Here it is shown how one of 10 crystals of four elements can be found with an effective electron mass within 0.030 mₑ of 0.167 mₑ. Each calculation is made with PBEsol in Quantum ESPRESSO 7.5 and covers a single candidate. The table below gives the minimum direct gap for each candidate, as obtained in earlier calculations.

| candidate | structure | minimum direct gap (eV) |
|---|---|---|
| Al2GaSbP2 | Imm2 | 0.697 |
| Al2GaInS6 | R3 | 1.759 |
| K2HgCl2F2 | I4/mmm | 3.303 |
| MgScGaO4 | R3m | 3.305 |
| NaLaGe2O6 | I-42m | 1.407 |
| Nb2SbAsO8 | P1 | 2.026 |
| Zn2GaPN4 | I-4 | 2.942 |
| Mg2Zn4Te3Se3 | P3m1 | 0.627 |
| ZnCd3Se2S2 | R3m | 0.504 |
| TiGe2SnO8 | Cmmm | 1.952 |

For crystals of four elements, the minimum direct gap and the effective electron mass have mostly risen together in earlier results: a larger minimum direct gap went with a larger effective electron mass. The next candidate is chosen on this basis. The first candidate is Nb2SbAsO8, for which an effective electron mass of 1.405 mₑ is obtained. The value is too high. The next candidate is therefore ZnCd3Se2S2, whose minimum direct gap of 0.504 eV is smaller, and 0.079 mₑ is found for it. By a linear estimate through the last two points, a minimum direct gap of about 0.605 eV would be needed. Of the candidates not yet calculated, Mg2Zn4Te3Se3 comes nearest, at 0.627 eV, and its result is 0.125 mₑ. The value is too low. The next candidate is therefore NaLaGe2O6, whose minimum direct gap of 1.407 eV is larger, and 0.344 mₑ is found for it. A linear estimate from the last two results gives a minimum direct gap of about 0.777 eV for the target. Among those left, Al2GaSbP2 is nearest with 0.697 eV. It gives 0.166 mₑ. Since the result is close enough to the target, 0.167 mₑ, this crystal is taken as the answer.